## Screening crystals that contain potassium for a target band gap

Here we search 11 crystals that contain potassium for a band gap of 9.64 eV, allowing 0.30 eV either way. Every calculation is an HSE06@PBE run in GPAW 26.7.0, made for one candidate before moving on. Before these calculations were made, each structure was relaxed using PBE.

The known mean atomic masses of the candidates are these.

```
candidate   structure  mean atomic mass (u)
K4BeP2           R-3m                    32
KInF4          I4/mcm                    38
K2SiF6          Fm-3m                    24
KAlH4           I-4m2                    12
K2Sr2Si2O7        P-3                    32
K2NaYF6         Fm-3m                    30
KLi4Ag3S4       P-43m                    43
KLiTe2H2           Pm                    51
K2Au2I3Cl3       Fmm2                    96
K2MgSnO4        F-43m                    36
KCl          P6_3/mmc                    37
```

We are guided by earlier results for crystals that contain potassium: within this group, a higher mean atomic mass mostly goes with a smaller band gap. For the first candidate, K2Sr2Si2O7, we obtain a band gap of 4.74 eV. That is too low, so we turn to a crystal with a lower mean atomic mass: K2SiF6, whose mean atomic mass is 24 u. It gives 9.45 eV. This is the crystal we were looking for, so the search ends here.